This part looks for a crystal among 13 crystals of two elements whose minimum direct gap is 3.075 eV, with a tolerance of 0.200 eV. Candidates are calculated one after the other with PBEsol+D3(BJ), using VASP 6.6.1.

The mean nearest-neighbour distance of each candidate is already known from earlier calculations and is listed in the table below.

| candidate | structure | mean nearest-neighbour distance (Å) |
|---|---|---|
| InP | zinc blende | 2.5221 |
| SnS2 | CdI2 type | 2.5610 |
| CdTe | zinc blende | 2.7770 |
| MgF2 | P6_3/mmc | 1.9106 |
| GaAs | zinc blende | 2.4272 |
| GeO2 | R32 | 1.7678 |
| SiC | P6_3mc | 1.8753 |
| GeO2 | P3_121 | 1.7495 |
| BN | wurtzite | 1.5544 |
| MgTe | rock salt | 2.9085 |
| CdSe | wurtzite | 2.6087 |
| Al2O3 | R-3c | 1.8523 |
| MgS | rock salt | 2.5575 |

Among crystals of two elements, the minimum direct gap has mostly been found to decrease as the mean nearest-neighbour distance becomes larger in earlier results, so this helped decide which candidate to try next. The first candidate is InP, and its minimum direct gap comes out as 0.715 eV. This is too low, so the next candidate has a smaller mean nearest-neighbour distance: SiC, with 1.8753 Å. It gives 3.016 eV. Since this lies within the tolerance, this crystal is the one being searched for.